Dependence of the distance to the site's neighbours of PdPtSi2 (P2_1/m) on share of Si replaced by Ge

The share of Si replaced by Ge required for PdPtSi2 (P2_1/m) to have a distance to the site's neighbours of 2.671 Å, within a tolerance of 0.003 Å, is found through a series of MACE-MPA-0 calculations in MACE. Runs can be carried out at 0, 6.25, 12.5 and 25 %, and at no other setting.

Starting at 6.25 %, the calculation returns 2.658 Å. This value is too low, and a single run does not show which direction to take, so a second run is made at 25 %. It gives 2.670 Å. The result therefore matches the target of 2.671 Å within the tolerance, and no further runs are needed.